# Target volume per atom for MgMnSe2 (P-4m2): search over pressure

At which pressure does the volume per atom of MgMnSe2 (P-4m2) come to 25.50 Å³, within 0.04 Å³? Calculations with PBE in the unnamed code are used to answer this. Runs can be performed at 0, 0.5, 1 and 1.5 GPa, and at no other setting.

Starting at 1 GPa, the calculation returns 25.24 Å³. It is known that pressure lowers the volume per atom. As the value was too low, the search moved to 0 GPa, and the result was 25.77 Å³. Linear estimation from the last two runs places the target near 0.51 GPa. The closest available setting, 0.5 GPa, gives 25.50 Å³. This is within the tolerance, and the search was stopped after three runs.